The aim is to identify the biaxial strain in the plane normal to [001] for which the shortest interatomic distance of AlN (zinc blende) equals 1.909 Å to within 0.001 Å. This is addressed by calculations with the unnamed plane-wave code at the PBEsol level. Runs can be carried out at -2.5, -2, -1, 0 and +2.5 % and at no other settings.

The search is started at 0 %, which yields 1.895 Å.

It is known that stretching a crystal usually moves its atoms apart. With the value so far too low, +2.5 % was therefore calculated next, giving 1.909 Å.

The result therefore agrees with the target of 1.909 Å within the tolerance, so no further runs were made. In total, two runs were required.